Matching a set band gap within crystals of three elements

One candidate at a time, the band gap of 14 crystals of three elements is calculated with TASK in GPAW until one comes to 1.59 eV, within 0.10 eV. Geometries were taken from a prior relaxation with r2SCAN. Each candidate's mean atomic mass is available in advance, as listed here.

```
candidate     structure  mean atomic mass (u)
Hg2SeS               Cm                 128.1
Sc2TeS2            Immm                  56.3
BeCdSe2           P-4m2                  69.8
LiZnP      half-Heusler                  34.4
LiZnSb           P6_3mc                  64.7
SrMnO3         P6_3/mmc                  38.1
Mg5CdO6          P4/mmm                  27.5
NaPC               Pmmn                  22.0
Sc3C2I            P-3m1                  47.6
Ge2Sb2Te5            Cm                 114.1
B2SbAs            P-4m2                  54.6
ZrHf3O8           I-42m                  62.9
YAlN2              C2/m                  36.0
Ga3In2As5          Imm2                  81.3
```

For crystals of three elements, previous results link a higher mean atomic mass to a smaller band gap in most cases, which informs the next choice. Run 1 is NaPC. Its band gap is 2.87 eV. To bring the value down, B2SbAs is taken next, with a higher mean atomic mass of 54.6 u. It gives 1.13 eV. A straight line through the last two results puts the target at a mean atomic mass of about 46.0 u. Of the remaining candidates, Sc3C2I comes nearest, with 47.6 u. It gives 1.01 eV. The result for Sc3C2I lies further from the target, although the mean atomic mass suggested otherwise. The search continues with this in mind. To bring the value up, YAlN2 is taken next, with a lower mean atomic mass of 36.0 u. It gives 2.08 eV. A linear estimate from the last two results gives a mean atomic mass of about 41.3 u. The closest remaining candidate is SrMnO3 (38.1 u), which yields 1.68 eV. This crystal meets the criterion, so no further candidates are checked.